## Selecting from crystals that contain nickel by density of states near the Fermi level

Search over 12 crystals that contain nickel for a density of states near the Fermi level of 0.55 states/eV per atom, within 0.04 states/eV per atom. One rSCAN calculation per candidate, run in Quantum ESPRESSO 7.5. Before the calculations, each structure was relaxed using PBE. Already available for all candidates is the mean atomic mass:

| candidate | mean atomic mass (u) |
|---|---|
| FeCoNi2B4 (Pm) | 34.4 |
| ZnNi (P4/mmm) | 62.0 |
| NiRu (P3m1) | 79.9 |
| Ni2Pt2IrSi4 (P3m1) | 90.2 |
| CoNi3Si4 (Pm) | 43.4 |
| Ni2Pt2RuSi4 (P3m1) | 80.1 |
| CoNi2RuB4 (Pm) | 40.1 |
| NiPd (C2/m) | 82.6 |
| MnFeNi2 (Pmmm) | 57.0 |
| CoNi2Pt2Si4 (P3m1) | 75.4 |
| FeNiPdPt (Pmmm) | 104.0 |
| HfNi2Si2 (I4/mmm) | 70.4 |

The choice of candidates follows a trend seen earlier for crystals that contain nickel. Those with a higher mean atomic mass mostly have a higher density of states near the Fermi level.

The search starts at CoNi2Pt2Si4, which gives a density of states near the Fermi level of 0.46 states/eV per atom.

Too low. Ni2Pt2RuSi4, whose mean atomic mass is 80.1 u, is higher in mean atomic mass and gives 0.39 states/eV per atom.

Ni2Pt2RuSi4 does not follow the trend in mean atomic mass and moves away from the target. Proceeding with the remaining candidates. To bring the value up, Ni2Pt2IrSi4 is chosen for its higher mean atomic mass (90.2 u). Result: 0.40 states/eV per atom.

The result is too low. Moving to a higher mean atomic mass, FeNiPdPt at 104.0 u gives 0.57 states/eV per atom.

This crystal meets the target within the tolerance. The search stops here.